Aim of these runs: find the biaxial strain in the (11-20) plane at which the band gap of AlInAsP (R3m) comes to 1.044 eV within 0.020 eV. Method: LDA, program: CP2K. I can only run the calculations at -0.8, 0, +0.8 and +1.6 %.

I start at −0.8 %, which gives 1.214 eV.

My first run was at one end of the range of settings, and its value came out too high. That leaves only settings on one side, so I ran 0 % next. It gives 1.183 eV.

That moved the right way but not far enough, so I go further, to +0.8 %. It gives 1.051 eV.

The result matches the target of 1.044 eV closely enough, so I end the search.